Given 13 films that contain aluminium, we look for one whose band gap equals 2.0 eV within 0.1 eV, calculating candidates one by one with PBEsol in VASP.

Values of mean nearest-neighbour distance for the candidates, known from earlier calculations, are given in the table.

```
candidate         crystal structure                     film  mean nearest-neighbour distance (Å)
AlGa2As2P(11-20)               P3m1                    4.0 Å                                2.349
NaLiAl2O4(010)                 C2/m                    5.7 Å                                1.861
GaAlP2(11-20)                  P3m1                    3.8 Å                                2.289
Ti4AlSi3(100)                     –  13 Å, Al at the surface                                2.470
Sc2AlGaN4(11-20)               P3m1                    6.6 Å                                1.920
AlIn2As3(010)                  Imm2                    6.3 Å                                2.541
Al2In4Au3(111)                    –  11 Å, Al at the surface                                2.777
AlAs(11-20)               NiAs type                    3.7 Å                                2.584
AlInSbP(11-20)                  R3m                    4.2 Å                                2.455
AlB3PN3(010)                     Cm                    4.2 Å                                1.556
AlAg(11-20)                    R-3m                    5.8 Å                                2.634
AlSb(110)                      Cmcm                   16.7 Å                                2.765
Al3CoNiCu(010)                 Amm2                    8.2 Å                                2.443
```

In earlier results for films that contain aluminium, crystals with a larger mean nearest-neighbour distance mostly have a smaller band gap. This rule, which applies to films that contain aluminium, directs the search.

For AlAs(11-20), the first candidate, the calculation gives 0.0 eV.

The result falls short of the target. We therefore choose Sc2AlGaN4(11-20), whose mean nearest-neighbour distance is smaller (1.920 Å), and obtain 2.2 eV.

The value exceeds the target, so the choice moves to a larger mean nearest-neighbour distance. GaAlP2(11-20) (2.289 Å) gives 2.0 eV.

Since this agrees with the target 2.0 eV, the crystal sought has been found.